## Setting the biaxial strain in the (001) plane for a target strain normal to the plane in Ge2CO6 (C2)

For Ge2CO6 (C2), the goal is a strain normal to the plane of 0.7 %, with a tolerance of 0.1 %. The setting to vary is the biaxial strain in the (001) plane, and each run is a PBEsol calculation in VASP 6.6.1. The available runs cover -1.6, -0.8, +0.8 and +1.6 % and nothing in between.

Starting from +1.6 %, the calculation gives −1.3 %. So far the result is too low, and a crystal that is stretched in a plane usually gets thinner across it. That points the search toward −0.8 %, where the value becomes 0.7 %. The value meets the target of 0.7 % within the tolerance. The search is complete after two runs.